Search among crystals that contain iodine for a specified maximum zone-centre phonon frequency without LO shift

Among 12 crystals that contain iodine, the one with a maximum zone-centre phonon frequency without LO shift of 308.34 cm⁻¹, within 20.00 cm⁻¹, was sought. The maximum zone-centre phonon frequency without LO shift was calculated for one candidate at a time with r2SCAN in the unnamed code.

The volume per atom of each candidate, as known from earlier calculations, is listed in the following table.

| candidate | structure | volume per atom (Å³) |
|---|---|---|
| Li2HIO | Pnma | 19.13 |
| FeSbI | Pmn2_1 | 22.29 |
| Cs2IBr | R-3m | 53.74 |
| LaSc2S4I | P4/mmm | 30.78 |
| TlPbI3 | Cmcm | 42.25 |
| AcI3 | P6_3/m | 43.24 |
| CuI | wurtzite | 27.32 |
| CsRbPb2I6 | Pmn2_1 | 45.42 |
| Cs2AlCuI6 | Fm-3m | 37.37 |
| K2SiI5Br | I4mm | 38.66 |
| RbPbI3 | cubic perovskite | 50.84 |
| KBi4IO6 | P6/mmm | 25.82 |

Earlier results for crystals that contain iodine show that those with a larger volume per atom mostly have a lower maximum zone-centre phonon frequency without LO shift. This relation was used to guide the choice of candidates.

The calculation for TlPbI3, taken first, gave 104.51 cm⁻¹. This result is too low, so a candidate with a smaller volume per atom was taken next: K2SiI5Br, with a volume per atom of 38.66 Å³. It gave 317.37 cm⁻¹. With this, the sought crystal was found after two runs in total.